Target: minimum direct gap = 1.4 eV ± 0.2 eV. Candidates: 13 crystals that contain carbon. Method: PBEsol+D3 in GPAW, one candidate per run. All calculations use structures previously relaxed with PBEsol. For every candidate the mean atomic mass is available in advance:

```
candidate     structure  mean atomic mass (u)
SiC            wurtzite                  20.0
SiC                P3m1                  20.0
CO2                Ima2                  14.7
Be2C       antifluorite                  10.0
SiC         zinc blende                  20.0
CS2                Ima2                  25.4
MgCO3              R-3c                  16.9
Mg2C       antifluorite                  20.2
CdCO3              R-3c                  34.5
CO2            P4_12_12                  14.7
Se2C               Ima2                  56.7
SiC              P6_3mc                  20.0
GeC            wurtzite                  42.3
```

For crystals that contain carbon, earlier results indicate that the minimum direct gap is mostly smaller where the mean atomic mass is higher. The search uses this as a guide.

The first candidate is SiC (zinc blende), with a minimum direct gap of 4.5 eV. The value is above the target, which calls for a higher mean atomic mass. GeC, at 42.3 u, gives 3.0 eV. The result exceeds the target. The next candidate has a higher mean atomic mass: Se2C (56.7 u), giving 1.4 eV. This crystal is the one sought, and the search ends after three runs.